We wish to know the biaxial strain in the (0001) plane at which the density of states near the Fermi level of Rh3Pb2S2 (R-3m) comes to 0.51 states/eV per atom, give or take 0.01 states/eV per atom. Calculations with PBEsol, carried out in VASP, will settle the question. The settings at which a run can be made are -1.6, -0.8, 0, +0.8 and +1.6 %, and none besides.

We begin at 0 % and obtain 0.53 states/eV per atom. Since the result is too high and its trend is not yet known, a second calculation is carried out at -1.6 %, giving 0.48 states/eV per atom.

A straight line through the last two runs reaches the target at about -0.64 %. The nearest available setting is -0.8 %, which gives 0.51 states/eV per atom. We are within the tolerance, so the search is complete.